Which of 16 crystals that contain phosphorus has a band gap of 0.43 eV, within 0.09 eV? The band gap is calculated for one candidate at a time with HSE06 in VASP. The crystal structures were relaxed beforehand with a different method, r2SCAN.

For every candidate, the mean atomic mass is already known. It is listed in the table below.

| candidate | structure | mean atomic mass (u) |
|---|---|---|
| BP | R-3m | 21 |
| CuAu2PS4 | I-4 | 77 |
| Al4Ga2SbAs3P2 | P1 | 55 |
| Al2In4Sb5P | P3m1 | 96 |
| ZnGeP2 | P-4m2 | 50 |
| Ga7Sb2P5 | R3m | 63 |
| AlGa2P3 | I-4m2 | 43 |
| Au4As5P | Cm | 119 |
| BaMg2P2 | I4/mmm | 50 |
| GaBAsP | R3m | 47 |
| BaSrZnP2 | Cmc2_1 | 70 |
| SrCd2P2 | P-3m1 | 75 |
| TaNbAsP | Cm | 95 |
| LiMgP | half-Heusler | 21 |
| Ga2In2Sb3P | Cm | 96 |
| MgGeP2 | I-42d | 40 |

To decide which candidate to try, we use what is known about crystals that contain phosphorus. Earlier results show that those with a higher mean atomic mass mostly have a smaller band gap. The first calculation is for BaMg2P2 and gives 1.32 eV. This is too high, so the next candidate should have a higher mean atomic mass. We take CuAu2PS4, whose mean atomic mass is 77 u. It gives 1.37 eV. Against the expected tendency, CuAu2PS4 moved the result away from the target. The mean atomic mass alone does not determine the outcome. The search goes on. To lower the result, we choose a higher mean atomic mass. The candidate Au4As5P (119 u) gives 0.37 eV. No further crystals need to be checked, because this result is within the tolerance. This crystal is the one that was looked for.